**Tuning the Fermi velocity of NiCu (R-3m) by biaxial strain in the (0001) plane**

At which biaxial strain in the (0001) plane does the Fermi velocity of NiCu (R-3m) come to 3.772 ×10⁵ m/s, to within 0.020 ×10⁵ m/s? This question is addressed through PBEsol calculations carried out in CP2K. Runs are possible at -3.6, -2.4, -1.2 and 0 % and at no other settings.

The initial run was made at 0 % and produced 3.499 ×10⁵ m/s. The starting setting was the most extreme one available. Its value fell short of the target. Settings on the far side do not exist, so the search moved the other way. With -2.4 %, the value is 3.762 ×10⁵ m/s. This value agrees with the target of 3.772 ×10⁵ m/s within the tolerance, and the search ends here.